The aim is to find, among 10 crystals that contain lutetium, a crystal whose formation energy is −2.01 eV/atom to within 0.10 eV/atom. Candidates are calculated one after another using optB88-vdW in SIESTA. Previous calculations give the following volumes per atom for the candidates.

```
candidate     structure  volume per atom (Å³)
LuHgSn     half-Heusler                 26.82
LuScCl2O2          P4mm                 16.07
LiLuH2F2            R3m                 12.08
LiLu4GaS8         F-43m                 23.07
LiLu4ScS8         F-43m                 23.74
LuAlGa2O6            R3                 10.76
LuYAl2O6          P-3m1                 11.85
LuCdSn     half-Heusler                 27.06
LuSiO              R-3m                 16.52
LuAuSn     half-Heusler                 24.59
```

For crystals that contain lutetium, previous results indicate that the formation energy is mostly higher where the volume per atom is larger. The choice of candidates is guided accordingly.

LuSiO is calculated first. Its formation energy is −2.33 eV/atom. The result is too low, so a crystal with a larger volume per atom is taken next: LiLu4GaS8, with a volume per atom of 23.07 Å³. It gives −1.97 eV/atom. Since the value is sufficiently close to the target of −2.01 eV/atom, this is the crystal that was being looked for. The search required two runs.